### Finding the strain along [11-20] under uniaxial stress that gives CoCl2 (R-3m) a chosen volume per atom

Runs with rVV10 in the unnamed code are used to find the strain along [11-20] under uniaxial stress that brings the volume per atom of CoCl2 (R-3m) to 20.815 Å³, within 0.010 Å³. The choice is limited to -1.6, -0.8, 0, +0.8 and +1.6 %, since runs are possible only there.

The search starts at +0.8 %, which gives 20.872 Å³. 0 % comes next and gives 20.811 Å³. It was chosen because the value so far is too high and stretching a crystal usually gives it more volume. This is within the tolerance, so the search ends after two runs. Between the runs, exactly 20.815 Å³ corresponds to about +0.052 %.